## Searching sheets that contain thallium for a target minimum direct gap

One candidate at a time, r2SCAN calculations in VASP give the minimum direct gap of 9 sheets that contain thallium, with the aim of reaching 0.943 eV within 0.050 eV.

For each candidate, the mean nearest-neighbour distance is already known from earlier calculations and is given below.

| candidate | form | mean nearest-neighbour distance (Å) |
|---|---|---|
| TlBr | single layer | 3.08 |
| Tl2Pt4Bi3Cl3 | single layer | 2.65 |
| Tl2S | single layer | 2.91 |
| GaTlSeS | single layer | 2.53 |
| Tl2Pt4Bi3I3 | single layer | 2.76 |
| Tl2Se | single layer | 3.02 |
| Ga3Tl3Te2Se4 | single layer | 2.58 |
| Tl2O | parallel, Tl over Tl | 2.54 |
| Tl2Pt4Bi3Br3 | single layer | 2.71 |

For sheets that contain thallium, earlier results indicate that the mean nearest-neighbour distance and the minimum direct gap tend to rise together: a larger mean nearest-neighbour distance mostly means a larger minimum direct gap. The choice of candidates follows this.

The first result is that of Tl2Se: 1.984 eV.

The result is too high. Turning to a smaller mean nearest-neighbour distance, the next candidate is Tl2Pt4Bi3I3 (2.76 Å), which gives 1.406 eV.

The last two results, joined by a straight line, point to a mean nearest-neighbour distance of about 2.55 Å. Running Tl2O (2.54 Å), the nearest remaining, gives 0.924 eV.

The search ends here, as this crystal is the one that was looked for.